The aim is to find, among 11 sheets that contain aluminium, one with an electron affinity of 1.24 eV, within a tolerance of 0.10 eV. The calculations use r2SCAN in VASP 6.6.1 and are done one candidate at a time. The mean nearest-neighbour distance of each candidate is known from earlier calculations and is listed below.

| candidate | mean nearest-neighbour distance (Å) |
|---|---|
| AlGa3In4Se2S6 | 2.378 |
| Al3TeSeS | 2.421 |
| AlClO | 2.006 |
| Al4Se3S | 2.397 |
| AlBAs2 | 2.054 |
| AlGa3TeSeS2 | 2.416 |
| Al6TeSe5 | 2.468 |
| Al3Se2S | 2.390 |
| Al3BN4 | 1.617 |
| AlB3N4 | 1.494 |
| Al2Te3 | 2.749 |

We rely on a trend seen in earlier results for sheets that contain aluminium. Those with a larger mean nearest-neighbour distance mostly have a larger electron affinity. First we calculate Al4Se3S, which gives 3.81 eV. The result lies above the target, so the search moves to a smaller mean nearest-neighbour distance. Al3BN4, at 1.617 Å, gives 2.06 eV. Since the result exceeds the target, the next choice is AlB3N4, whose mean nearest-neighbour distance of 1.494 Å is smaller. It yields 1.17 eV. This crystal meets the target of 1.24 eV, and the search stops after three runs.